Goal: find the pressure that gives Si11Sn (Cm) a lattice parameter a of 10.69 Å, to within 0.01 Å. Each run is an r2SCAN calculation in VASP. Calculations exist for 0, 2, 4, 6 and 8 GPa and for no other settings.

Starting at 0 GPa yields 10.82 Å.

The current value is too high, and pressure usually shortens the lattice parameters. We therefore try 4 GPa and get 10.69 Å. This lies within the tolerance of the target. The search took two runs.